Using LDA in GPAW, the effective hole mass is calculated candidate by candidate until one of the 10 crystals that contain tellurium comes within 0.010 mₑ of 0.119 mₑ. All structures were first relaxed with PBE, and these relaxed structures were used here. Each candidate's band gap comes from earlier calculations and is shown in the following table.

\begin{tabular}{lrr}
\hline
candidate & structure & band gap (eV) \\
\hline
Mg4Zn4Te5Se3 & Pm & 1.0 \\
MgZn2CdTe3Se & Pm & 0.7 \\
Ga2HgTe4 & I-4 & 0.5 \\
Zn2TeS & P-4m2 & 0.7 \\
Li2GeTeO6 & R3 & 1.7 \\
ZnPbTeSe & P3m1 & 0.6 \\
Pb6TeSe4S & P-6m2 & 0.8 \\
Zn2Cd2Te3Se & Pmm2 & 0.3 \\
Mg6TeSe4S & P3m1 & 1.3 \\
Ga2CdTe4 & I-4 & 0.9 \\
\hline
\end{tabular}

For crystals that contain tellurium, earlier results suggest that the effective hole mass is mostly larger where the band gap is larger. Candidates are chosen with this in mind.

1. First in line is Zn2Cd2Te3Se, with an effective hole mass of 0.091 mₑ.
2. With the result too low, ZnPbTeSe follows, having a larger band gap of 0.6 eV. It gives 0.481 mₑ.
3. The result exceeds the target. Moving to a smaller band gap, the next candidate is Ga2HgTe4 (0.5 eV), which gives 0.139 mₑ.

No crystal was found. The search rule, together with the values computed so far, places the wanted band gap between 0.3 eV and 0.5 eV. None of the candidates not yet computed lies in this window. For reference, the nearest result was that of Ga2HgTe4: 0.139 mₑ.